Setting the biaxial strain in the (110) plane to get the target volume per atom for LiCdPO4 (I-4)

My goal was a volume per atom of 13.972 Å³ for LiCdPO4 (I-4), within 0.020 Å³, by adjusting the biaxial strain in the (110) plane. I did the calculations in VASP at the PBE level. Of all the settings, only -1.6, -0.8, 0, +0.8 and +1.6 % are open to me for runs.

Starting at 0 %, I got a value of 13.769 Å³. The value so far was too low. Since stretching a crystal usually gives it more volume, I knew which side to go to, and the next run at +1.6 % gave 13.981 Å³. Close enough to the target, so I stopped here.